At which pressure does the lattice parameter c of Cu5AuSn6 (P-3m1) come to 14.90 Å, within 0.02 Å? This is determined here by calculations with PBEsol, carried out in SIESTA. Runs can be performed at 0, 2, 4 and 8 GPa, and at no settings in between.

The first run, at 0 GPa, gives 15.25 Å.
At this point the result is too high. It is known that pressure usually shortens the lattice parameters. This points the search toward 2 GPa, where the value is 15.16 Å.
According to a straight line through the previous two runs, the target lies at about 7.8 GPa. At 8 GPa, the setting closest to this, the calculation gives 14.90 Å.
This meets the target of 14.90 Å within the tolerance, so the search stops after three runs.

The runs discussed above are summarized below, listed in the sequence in which they were made.

```
pressure (GPa)  c (Å)
0               15.25
2               15.16
8               14.90
```